For Sn4SeS7 (Cm), the task is to locate the strain along [001] under uniaxial stress that gives a uniaxial stress of -1.206 GPa, with a tolerance of 0.200 GPa. The runs are done with PBE+D3(BJ) in VASP. Runs exist for -2, -1, +1 and +2 % and for no other settings, so the question has to be answered on this grid.

The first run, at +1 %, gives 1.076 GPa.

As more stretching needs more tensile stress, and the present value is too high, the search moves towards -1 %. With this setting we obtain -1.123 GPa. This result is close enough to the target of -1.206 GPa, and the search stops after two runs.